The task is to find the biaxial strain in the (010) plane at which MgGeO3 (Cmcm) has a volume per atom of 9.4 Å³, within 0.1 Å³. The runs use SCAN in VASP. Only the following settings are available: -2, -1, 0, +1 and +2 %.

Start at 0 %. Result: 9.1 Å³. Because stretching a crystal usually gives it more volume and the current value is too low, the next setting to try is +1 %. This yields 9.2 Å³. By a linear estimate the target lies near +3.0 %. The nearest setting available is +2 %. Result: 9.4 Å³. That meets the tolerance, and the search stops after three runs.

The following table gives each run in the order it was made.

| strain (%) | volume per atom (Å³) |
|---|---|
| 0 | 9.1 |
| 1 | 9.2 |
| 2 | 9.4 |